Using FLEUR MaX-R8.1 with LDA (VWN)+SOC, we change the biaxial strain in the (0001) plane for CdCl2 (R-3m) until its band gap lies within 0.010 eV of 3.233 eV. Geometries come from an earlier relaxation with r2SCAN+D3(BJ). You can run the calculation at -1.5, -0.75, 0, +0.75 and +1.5 %, but at no other setting.

At +1.5 %, the first result is 3.014 eV. The first run used an end setting of the range and its result was too low, so only settings on one side remain. The next is +0.75 %, which gives 3.073 eV. A straight line through the last two results points to roughly −1.28 %. We take −1.5 %, the nearest setting available, and get 3.233 eV. The target is met at −1.5 %, with 3.233 eV, after three runs in total.